## Which biaxial strain in the (10-10) plane brings the density of PdMoGe (P-62m) to a set value?

For PdMoGe (P-62m), find the biaxial strain in the (10-10) plane that gives a density of 9.558 g/cm³, to within 0.030 g/cm³. You compute each setting with PBE in Quantum ESPRESSO. For this task, you pick your runs from -3, -1.5, 0, +1.5 and +3 % and from nothing else.

A first calculation at -1.5 % gives 9.980 g/cm³.

The current value is too high. From physics we know that stretching a crystal usually lowers its density, so 0 % is the sensible next choice. It yields 9.847 g/cm³.

From a linear estimate, the target lies at about +3.3 %. You run the nearest setting, +3 %, which gives 9.574 g/cm³.

With this result the search is complete.